Goal: among 14 crystals that contain silver, one with a volume per atom of 25.704 Å³, within 0.700 Å³. The volume per atom is calculated per candidate with PET-MAD-S 1.6+D3(BJ) in UPET 0.3.1.

The mean atomic mass needs no new calculation. Its values for all candidates are:

```
candidate,structure,mean atomic mass (u)
LuAgPF,R3m,83.20
AlCd2AgSe4,I-42m,84.44
Cs2InAgI6,Fm-3m,124.99
AgI,P6_3mc,117.39
MgAg2SnTe4,I-42m,108.64
InAgTeS,I2_12_12_1,95.59
Al2CuAgSe4,I-4,67.66
CdCuAgGeTe4,C2,108.36
ScAg2SbS4,P2/m,63.84
BaAgTeF,P4/nmm,97.95
KAgTe,P4/nmm,91.52
InAgW2O8,P2/c,59.86
MgAg2GeTe4,Ama2,102.88
LiAgCl2,Pmn2_1,46.43
```

For crystals that contain silver, earlier results link a higher mean atomic mass to a larger volume per atom in most cases. The choice of candidates follows this rule.

Starting with ScAg2SbS4, we get 20.002 Å³.

The value is too low. LuAgPF, with a higher mean atomic mass of 83.20 u, comes next and gives 16.215 Å³.

The result for LuAgPF moved away from the target, against the rule of thumb. The mean atomic mass is therefore not all that counts, and the search goes on. Since the value is below the target, the next choice is AgI, whose mean atomic mass is higher at 117.39 u. The result is 32.063 Å³.

Drawing a straight line through the last two results gives a mean atomic mass of about 103.67 u for the target. Next, then, is MgAg2GeTe4 (102.88 u), with 31.354 Å³.

The value is too high. AlCd2AgSe4, with a lower mean atomic mass of 84.44 u, comes next and gives 26.167 Å³.

The search ends with this crystal, which meets the target after five runs.